Here the target is a density of 9.60 g/cm³ for Co2PtSnO4 (C2/m), within 0.01 g/cm³, and the quantity we vary is the biaxial strain in the (001) plane. Calculations are done with PBEsol in VASP. Keep in mind that calculations are available only at -0.8, 0, +0.8 and +1.6 %, so the answer has to be one of these settings.

A first run at 0 % gives 9.53 g/cm³.

So far the result is too low. Recall that stretching a crystal usually lowers its density. Following that, we try -0.8 % next and obtain 9.60 g/cm³. The result lies within the tolerance, and we are done.